## Picking a crystal with a given band gap from crystals with the spinel structure

The question here is which of 12 crystals with the spinel structure has a band gap of 3.615 eV, within 0.200 eV. We calculate the band gap for one candidate at a time with HSE06@PBE in GPAW 26.7.0. The structures used here come from an earlier relaxation with PBE. For each candidate the mean atomic mass is already available:

| candidate | mean atomic mass (u) |
|---|---|
| ZnIn2S4 | 60.47 |
| Cd2SnO4 | 58.22 |
| Al2CdSe4 | 68.89 |
| Na2MoO4 | 29.42 |
| Al2CdS4 | 42.09 |
| Na2WO4 | 41.97 |
| CaLu2S4 | 74.04 |
| ZnRh2O4 | 47.89 |
| Ga2CdO4 | 45.12 |
| Na2WS4 | 51.15 |
| CdAl2O4 | 32.91 |
| Lu2HgS4 | 96.97 |

In earlier results for crystals with the spinel structure, the crystals with a smaller band gap were mostly the ones with a higher mean atomic mass, so we use the mean atomic mass to guide the search. Starting with Na2MoO4, we get 6.209 eV. Too high, so the next candidate should have a higher mean atomic mass. We take Cd2SnO4 (58.22 u) and get 1.534 eV. A linear estimate based on the last two results lands at a mean atomic mass of about 45.40 u. The nearest remaining candidate, Ga2CdO4 (45.12 u), gives 3.050 eV. From the last two results, a straight line suggests a mean atomic mass of about 40.24 u. Among the remaining crystals, Na2WO4 with 41.97 u is closest. It gives 6.531 eV. That is too high. The next candidate, Al2CdS4, has a higher mean atomic mass (42.09 u) and gives 3.489 eV. The result falls inside the tolerance, so this crystal is the one we were after.